Target: density of 5.07 g/cm³, tolerance 0.20 g/cm³, among 13 crystals of space group R3m that contain phosphorus. Density is computed per candidate, using PBE in CP2K. The table lists the known mean atomic mass of each candidate.

| candidate | mean atomic mass (u) |
|---|---|
| AlInSbP | 74 |
| VWPC | 69 |
| Zr2Co2SbP | 76 |
| InBP2 | 47 |
| In5As4P | 90 |
| Al4SbAsP2 | 46 |
| In2BiP | 117 |
| GaBP2 | 36 |
| AlBP2 | 25 |
| Al4AsP3 | 34 |
| Ga2In2Sb3P | 96 |
| Ga2In3As2P3 | 73 |
| In5B2As3P4 | 67 |

Guide for the selection: in earlier results for crystals of space group R3m that contain phosphorus, mean atomic masses and densities mostly rise together.

Starting with In2BiP, the density comes out as 5.85 g/cm³. The result is above target, so Ga2In2Sb3P, with a lower mean atomic mass of 96 u, is next. It gives 5.10 g/cm³. Match found after two runs: this is the crystal that was sought.